Candidates are taken from 11 crystals that contain oxygen and calculated one by one with SevenNet 0.13.0 at the SevenNet-l3i5 level, until one has a density within 0.090 g/cm³ of 5.853 g/cm³.

Each candidate is listed with its known mean atomic mass.

\begin{tabular}{lrr}
\hline
candidate & structure & mean atomic mass (u) \\
\hline
TiZnO3 & R-3 & 32 \\
SrHgO2 & R-3m & 80 \\
MgV2O4 & spinel & 27 \\
LuVO4 & I4\_1/a & 48 \\
LuY2ScO6 & P3m1 & 49 \\
Y2O3 & Ia-3 & 45 \\
Sr2NiWO6 & Fm-3m & 51 \\
BaSrTaInO6 & F-43m & 62 \\
Zn4GaInO7 & P6\_3/mmc & 43 \\
ErAgSO & I-4m2 & 81 \\
Zn3Cd2O5 & R3m & 50 \\
\hline
\end{tabular}

Earlier results for crystals that contain oxygen show that those with a higher mean atomic mass mostly have a higher density. This guides the choice of candidates.

LuVO4 is calculated first. Result: 6.928 g/cm³. Since the value is above the target, TiZnO3 is chosen for its lower mean atomic mass (32 u). Result: 5.010 g/cm³. Linear estimate from the last two results: mean atomic mass ≈ 39 u. Nearest remaining candidate: Zn4GaInO7 (43 u), result 5.788 g/cm³. This is the crystal being searched for, and the search ends.